We are given 12 crystals of space group Fd-3m. We look for one whose density equals 5.508 g/cm³ to within 0.500 g/cm³. Each candidate is calculated separately with LDA in VASP. We already have the mean atomic mass for each crystal. It is shown in the table.

```
candidate  mean atomic mass (u)
LiCd                      59.67
Sb2O3                     58.30
Si3N4                     20.04
Ti2C                      35.91
AgAu                     152.42
PdPt                     150.75
Y2Ti2O7                   35.05
LiZn                      36.16
SiO2                      20.03
Ti2Bi2O7                  56.88
Ru2Bi2O7                  66.55
LiGa                      38.33
```

Among crystals of space group Fd-3m, a higher mean atomic mass mostly goes with a higher density. This is known from earlier results. It helps us choose the next candidate. Step 1: calculate Sb2O3. The result is 6.170 g/cm³. We are above the target. We therefore move to a lower mean atomic mass. The candidate Ti2Bi2O7 has 56.88 u and gives 7.806 g/cm³. The rule of thumb fails for Ti2Bi2O7. Its result lies further from the target. The mean atomic mass is only a rough guide, and we continue. We are above the target. We therefore move to a lower mean atomic mass. The candidate Y2Ti2O7 has 35.05 u and gives 5.173 g/cm³. This lies within the tolerance. The search therefore stops at this crystal.